## Selecting from crystals with the half-Heusler structure by band gap

Among 8 crystals with the half-Heusler structure, we looked for a band gap of 0.320 eV, within 0.070 eV. The band gap was computed with HSE03 in the unnamed code for one candidate at a time. The crystal structures had been relaxed beforehand with PBEsol. For each candidate, the table gives the known mean atomic mass.

| candidate | mean atomic mass (u) |
|---|---|
| HfSeO | 91.15 |
| ZrSeO | 62.06 |
| TiSeO | 47.61 |
| TbNiSb | 113.13 |
| ScNiSb | 75.14 |
| HoNiSb | 115.13 |
| TiPdSi | 60.79 |
| DyNiSb | 114.32 |

We guided the choice by a trend seen in earlier results for crystals with the half-Heusler structure. Those with a higher mean atomic mass mostly show a smaller band gap.

HfSeO was calculated first. It gives 1.750 eV. The value is too high. The next candidate, HoNiSb, has a higher mean atomic mass of 115.13 u and gives 0.000 eV. A straight line through the last two results points to a mean atomic mass near 110.75 u. The nearest candidate left is TbNiSb (113.13 u), and it gives 0.321 eV. The result is within the tolerance, so the search ends with this crystal after three runs.